Which of 13 films with (100) faces has an ionisation energy of 7.795 eV, within 0.100 eV? This is answered by calculating the ionisation energy of one candidate at a time, with PBEsol in Quantum ESPRESSO 7.5. The table below lists the band gap of each candidate, taken from earlier calculations.

```
candidate	crystal structure	film	band gap (eV)
Hg5SeS4(100)	I-4m2	4.2 Å	1.100
Si2GeC(100)	Pmn2_1	6.8 Å	0.334
Si3Sn(100)	P2/m	17.1 Å, H-capped	0.240
BaFe2S2O(100)	Pmmn	3.8 Å	0.152
Na3VO4(100)	I-42m	10.0 Å	2.787
AlIn2Sb3(100)	I-4m2	9.1 Å	0.690
CsScF4(100)	I-4m2	12.2 Å	5.484
Y2O3(100)	C2/m	4.5 Å	3.149
Zn2SeS(100)	Pmn2_1	7.8 Å	2.422
Cd2HgF6(100)	Immm	3.8 Å	2.429
Be2Cd3TeS4(100)	I-4m2	3.9 Å	1.287
ZrO2(100)	P4_2/nmc	3.6 Å	3.513
CaMnO3(100)	Pnma	10.6 Å	0.322
```

The choice of candidates is guided by earlier results for films with (100) faces. In these, a larger band gap has mostly come with a higher ionisation energy.

First, CaMnO3(100) is calculated. Its ionisation energy is 5.469 eV. The last result is too low, so a crystal with a larger band gap is next: Y2O3(100), whose band gap is 3.149 eV. It gives 5.091 eV. Contrary to the rule of thumb, Y2O3(100) moved the result away from the target. The band gap alone does not decide the outcome, and the search goes on. To bring the result up, the search picks a crystal with a larger band gap: CsScF4(100) (5.484 eV). It gives 7.796 eV. The search stops here, since this crystal is the one that was looked for.